Which of 11 single layers has an electron affinity of 1.96 eV, within 0.10 eV? This was determined by calculating the electron affinity of one candidate at a time in Quantum ESPRESSO with rev-vdW-DF2. Values of band gap known from earlier calculations are listed below for each candidate:

```
candidate  band gap (eV)
CdPbBr4              2.8
Ga2Se5               1.4
B2O3                 5.4
PdPtS4               1.1
PbBi2Se4             1.0
SnPbO2               2.4
LiH2NO3              2.5
SnH4N2F2             3.5
WMoTe2Se2            1.3
InBr                 2.5
GeSnTe2              0.7
```

For single layers, earlier results show that a larger band gap mostly goes with a smaller electron affinity. This was used to guide the choice.

PbBi2Se4 was calculated first and gives 5.25 eV.

Too high a value is obtained, so the search moves to a larger band gap. B2O3, at 5.4 eV, gives 1.92 eV.

This is therefore the crystal that was being looked for, with the target of 1.96 eV met within tolerance.